**Looking for the right Debye temperature among crystals of space group Imm2**

We are looking for a crystal with a Debye temperature of 537.45 K, within 10.00 K, among 10 crystals of space group Imm2. The Debye temperature of each candidate is calculated with PET-OMat-S in UPET 0.3.1, one by one.

From previous calculations, the candidates have these values of volume per atom:

```
candidate	volume per atom (Å³)
Al2NiCu	12.986
TiAl2Cu	15.134
Si2Ge3SnN8	10.161
MgCdHg3Te5	36.327
Al5GaIn2As8	24.989
Al3Sb2P	26.679
ZrHfNbN3	11.616
AlCuPt	13.802
GaIn2Sb2As	31.921
Ga5AsP3N	19.281
```

Earlier results for crystals of space group Imm2 offer a useful guide: those with a larger volume per atom mostly have a lower Debye temperature.

The search begins with AlCuPt, giving 307.37 K.

That falls short of the target, which points to a smaller volume per atom. The choice is Si2Ge3SnN8, with a volume per atom of 10.161 Å³, and it comes out at 790.48 K.

On a straight line through the last two results, the target falls at a volume per atom of about 12.068 Å³. So we try ZrHfNbN3, the closest one left at 11.616 Å³, and get 518.99 K.

So the search closes without a find. To reach the target of 537.45 K, the guiding rule and the numbers gathered so far call for a volume per atom between 10.161 Å³ and 11.616 Å³. None of the candidates left to try sits there, and the nearest value we saw was 518.99 K, for ZrHfNbN3.